The question is simple to state: what biaxial strain in the (001) plane gives Ta5Nb (P2/m) a mean nearest-neighbour distance of 2.79 Å, to within 0.01 Å? Calculations with SevenNet-0 in SevenNet provide the answer. I can only run the calculation at the following settings: 0, +0.5, +1 and +1.5 %.

My first run is at +0.5 %. The result is 2.84 Å. The value so far is too high, but I do not yet know which way to go. A second run at +1 % gives 2.81 Å. If I draw a straight line through the last two results, it meets the target near +1.33 %. I run the closest available setting, +1.5 %, and obtain 2.78 Å. That meets the tolerance, and the search is complete.